Among 14 crystals that contain caesium, which one has a maximum zone-centre phonon frequency without LO shift of 632.77 cm⁻¹ (within 30.00 cm⁻¹)? We compute candidates singly with PBEsol in VASP 6.6.1.

The table below lists the mean nearest-neighbour distance for each candidate, taken from earlier calculations.

| candidate | structure | mean nearest-neighbour distance (Å) |
|---|---|---|
| CsLiMoO4 | F-43m | 2.029 |
| CsTaO3 | cubic perovskite | 2.218 |
| CsNa2CuSe2 | P4mm | 2.681 |
| Cs2NbSbO6 | P4/mmm | 2.215 |
| Cs5NaSe3 | P-62m | 3.226 |
| CsNaF2 | R-3m | 2.573 |
| Cs2PtC2 | P-3m1 | 2.214 |
| Cs3Sb2Cl9 | P321 | 2.822 |
| CsAgCl2 | Cmcm | 2.747 |
| Cs2K3CuTeO2 | P-4m2 | 2.570 |
| CsLaS2 | R-3m | 3.041 |
| Cs2GeCl6 | Fm-3m | 2.601 |
| CsLiMoSe4 | F-43m | 2.629 |
| Cs3CdCl5 | I4/mcm | 2.901 |

Earlier results for crystals that contain caesium show that those with a larger mean nearest-neighbour distance mostly have a lower maximum zone-centre phonon frequency without LO shift. We use this to guide the choice. We start with CsAgCl2, which gives 222.44 cm⁻¹. Too low, so we turn to a smaller mean nearest-neighbour distance and pick Cs2K3CuTeO2 (2.570 Å). The result is 615.37 cm⁻¹. This meets the target 632.77 cm⁻¹, so this crystal is the one we look for. The search ends after two runs.